This search looked for the biaxial strain in the (0001) plane that gave W3MoSe6S2 (P3m1) a minimum direct gap of 0.546 eV, within 0.010 eV. The minimum direct gap was calculated with GFN1-xTB, using tblite 0.8.0. Runs were possible only at the settings -1.6, -0.8, 0 and +0.8 %, so the calculations were limited to these values.

A first run was made at 0 %. It gave 0.461 eV.

The value was below the target. Since one run could not show the direction, a second run was made at -0.8 %, which gave 0.550 eV.

This was within the tolerance of the target, so the search ended.